The goal is an elastic constant C13 of 169.2 GPa, within 5.0 GPa. We test 11 crystals of space group R-3m one by one, using MACE-MPA-0 in MACE 0.3.16. Earlier calculations provide the following values of mean nearest-neighbour distance.

| candidate | mean nearest-neighbour distance (Å) |
|---|---|
| TiV2C2 | 2.046 |
| Mg2SeS | 2.664 |
| CoCu3 | 2.534 |
| Sc2AlGa2N5 | 2.144 |
| CaZrP2 | 2.727 |
| Cu3Rh | 2.580 |
| ZnPb3Se4 | 2.968 |
| Ni4CuAgSn2 | 2.568 |
| Al4NiRhMo2 | 2.581 |
| Mn2GaCo4Si | 2.407 |
| Zr2V3N5 | 2.137 |

Earlier results for crystals of space group R-3m show that a larger mean nearest-neighbour distance mostly goes with a lower elastic constant C13. This guides the choice.

First, ZnPb3Se4: the elastic constant C13 is 40.9 GPa. Since this is too low, a crystal with a smaller mean nearest-neighbour distance is taken next: Sc2AlGa2N5, with a mean nearest-neighbour distance of 2.144 Å, which gives 93.0 GPa. Since the value is too low, we try TiV2C2. Its mean nearest-neighbour distance of 2.046 Å is smaller. The result is 172.1 GPa. This is the crystal sought. In total, three runs were made.